**Finding the thickness of a film with (11-20) faces that gives Al2AsP (R3m) a target band gap**

I look for the thickness of a film with (11-20) faces that gives Al2AsP (R3m) a band gap of 1.242 eV, within 0.050 eV. Method: PBE, run in CP2K. The structures were relaxed beforehand with PBEsol. I can only run the calculation at 3.9, 7.9, 11.8 and 15.8 Å.

Starting point 11.8 Å. Result: 1.110 eV. Below the target. To find the direction, I add a run at 7.9 Å. It gives 1.270 eV. That is within the tolerance, so I stop here.